# Locating a target volume per atom for AlGaInAs3 (Imm2) by varying the biaxial strain in the (100) plane

The question is at which biaxial strain in the (100) plane the volume per atom of AlGaInAs3 (Imm2) reaches 26.00 Å³, to within 0.08 Å³. Calculations with Quantum ESPRESSO at the PBE level are used to answer it. Calculations are, however, available only at -1.5, 0, +1.5 and +3 %, so the answer must be drawn from these settings alone.

At 0 %, the calculation yields 25.50 Å³.

It is known that stretching a crystal usually gives it more volume. As the result obtained so far is too low, the search moves accordingly to +1.5 %, where the value is 26.05 Å³.

This falls within the tolerance, and the search concludes after two runs.

Interpolation indicates that exactly 26.00 Å³ lies at about +1.36 %.